**ZnCdSeS (Pmm2): adjusting biaxial strain in the (100) plane to reach a set mean nearest-neighbour distance**

Runs with Stillinger-Weber in LAMMPS 22 Jul 2025 search for the biaxial strain in the (100) plane that brings the mean nearest-neighbour distance of ZnCdSeS (Pmm2) to 2.4493 Å, within 0.0010 Å. At 0, +0.75, +1.5 and +2.25 % a run is possible, and at no other setting.

Starting at 0 % yields 2.4461 Å. Current value: too low. It is known that stretching a crystal usually moves its atoms apart. Accordingly, +1.5 % comes next and gives 2.4593 Å. The target lies between the results at 0 % and +1.5 %. So +0.75 %, between them, comes next. It gives 2.4527 Å. The search ends without a match. Between the neighbouring settings 0 % and +0.75 % the target of 2.4493 Å is crossed, yet both results miss the tolerance. 0 % comes closest, at 2.4461 Å. Linear interpolation puts the target near +0.36 %.

Listed here in chronological order are all the runs just described.

<table>
<tr><th>strain (%)</th><th>mean nearest-neighbour distance (Å)</th></tr>
<tr><td>0</td><td>2.4461</td></tr>
<tr><td>1.5</td><td>2.4593</td></tr>
<tr><td>0.75</td><td>2.4527</td></tr>
</table>